Search over biaxial strain in the (0001) plane for a target density of MoN (NiAs type)

For MoN (NiAs type), the biaxial strain in the (0001) plane is sought at which the density equals 8.961 g/cm³ to within 0.010 g/cm³. The runs were made in UPET 0.3.1 with PET-OMat-S. Runs are possible at 0, +0.5, +1 and +1.5 % and at no other settings.

A first run was made at 0 %, giving 9.091 g/cm³. The result so far is too high. Given that stretching a crystal usually lowers its density, the appropriate next setting is +1 %, and the value obtained with it is 8.963 g/cm³. This agrees with the target of 8.961 g/cm³ within the tolerance. The search is therefore completed, after two runs.